A series of PBEsol calculations with FLEUR was used to identify the pressure at which the Fermi velocity of ScTiN2 (P4/mmm) comes to 6.832 ×10⁵ m/s, within 0.020 ×10⁵ m/s. Prior to these calculations, the geometries were relaxed with r2SCAN. Calculations are available only at the following settings: 0, 5, 10 and 15 GPa.

At 0 GPa, the calculation gives 6.456 ×10⁵ m/s. The first run used the extreme setting and returned a value that was too low. This left settings on a single side of it, of which 10 GPa was tried next. The result was 6.725 ×10⁵ m/s. Drawing a straight line through the two most recent runs gives an estimate of about 14.0 GPa. The nearest setting available is 15 GPa, which yields 6.846 ×10⁵ m/s. The tolerance is thus satisfied, and the search terminates after three runs.